The question is this. At what pressure does the lattice parameter c of Mg4CBr4 (I4/mmm) reach 15.6921 Å, within 0.0200 Å? We answer it with SevenNet-l3i5 calculations in SevenNet 0.13.0. Only a fixed set of settings is allowed: 0, 1.5, 3 and 6 GPa.

To begin, we take 0 GPa. This yields 15.8003 Å.

The result so far is too high. Physics gives a guide here: pressure usually shortens the lattice parameters. Following it, we choose 3 GPa and obtain 15.6101 Å.

Fit a straight line to the last two points. It meets the target at about 1.7 GPa. So the next run is at 1.5 GPa, the nearest setting, and gives 15.7004 Å.

This is within the tolerance, so the search ends.